**A crystal with a chosen band gap among crystals that contain tantalum**

The task is to find, among 13 crystals that contain tantalum, a crystal whose band gap is 0.572 eV within 0.100 eV. Calculations with PBE in CP2K treat one candidate after another. Before these calculations, the crystal structures had been relaxed with PBEsol. For every candidate, the mean atomic mass is known in advance:

```
candidate     structure  mean atomic mass (u)
K2Li8TaNbO10         P1                  25.8
TaInN2             P3m1                  80.9
TaCuO3             R-3c                  58.5
ScTaPb2O6         Fm-3m                  73.6
Ta3VS10              Pm                  65.3
Ta2NbVN4           P3m1                  70.2
KLiTa2O6           Pmm2                  50.4
TaSiN2             P3m1                  59.3
Ta2W               Fmmm                 181.9
TaAlO4            P-4m2                  45.3
Li2TaCo3O8         R-3m                  35.7
TaGaP             P-62m                  93.9
Sr2TaBiO6          Pmm2                  66.1
```

The choice of candidate follows a pattern seen earlier for crystals that contain tantalum. Where the mean atomic mass is higher, the band gap is mostly smaller.

First comes TaCuO3, whose band gap is 0.725 eV. The last value is too high. A higher mean atomic mass points to Ta3VS10, at 65.3 u, which gives 0.527 eV. Its value matches the target of 0.572 eV within the tolerance, so this is the crystal the search looked for.